Setting the volume per atom of MgCo2O4 (Pmmn) by biaxial strain in the (100) plane

The aim here is to find the biaxial strain in the (100) plane at which MgCo2O4 (Pmmn) has a volume per atom of 9.102 Å³, give or take 0.020 Å³. Each run uses PET-OMAD-S in UPET. For this, the options are -3.6, -2.4, -1.2 and 0 %, with nothing outside that list.

The first run, at 0 %, gives 9.434 Å³. -2.4 % comes next, because the value is too high and stretching a crystal usually gives it more volume. This run gives 9.114 Å³. That is within tolerance of the target, so the search stops here after two runs.